Finding a crystal with a wanted longitudinal speed of sound among crystals of space group Pm-3m

This search goes through 11 crystals of space group Pm-3m to find one with a longitudinal speed of sound of 5.211 km/s, within 0.200 km/s. The longitudinal speed of sound is calculated with PBE in the unnamed code, one candidate at a time. We already know the mean atomic mass of all candidates. It is listed below.

| candidate | mean atomic mass (u) |
|---|---|
| SnPb3Te4 | 156.3 |
| Zr3InN4 | 55.6 |
| Ti3InN4 | 39.3 |
| Ta4Si3C | 102.5 |
| GaCd3C | 83.8 |
| Hf3InN4 | 88.3 |
| Fe4N | 47.5 |
| La4Bi3Sb | 163.0 |
| Mn4P | 50.1 |
| SrEu3O4 | 75.9 |
| Sc3HfN4 | 46.2 |

Earlier results for crystals of space group Pm-3m show that those with a higher mean atomic mass mostly have a lower longitudinal speed of sound. We can use this to guide the choice. Starting with Ti3InN4, the calculation yields 8.254 km/s. Because the result is too high, we choose Ta4Si3C, whose mean atomic mass of 102.5 u is higher. Its result is 5.263 km/s. Here we have found the crystal we wanted, after two runs.